### Finding the biaxial strain in the (110) plane that gives Zn2TeS (P-4m2) the volume per atom we want

Suppose we want the volume per atom of Zn2TeS (P-4m2) to be 24.118 Å³, give or take 0.030 Å³. What biaxial strain in the (110) plane is needed? Calculations with PBE, using GPAW 26.7.0, will tell us. You cannot pick any setting you like, though. A run can be carried out at -2.25, -1.5, -0.75 and 0 % only.

Starting at 0 %, we obtain 24.473 Å³. With the value currently too high, we can use the fact that stretching a crystal usually gives it more volume. This points us to −0.75 %, which gives 24.304 Å³. If we draw a straight line through the last two results, it meets the target at roughly −1.58 %. We therefore run at −1.5 %, the closest available setting, and get 24.132 Å³. This is within the tolerance, so the search ends here.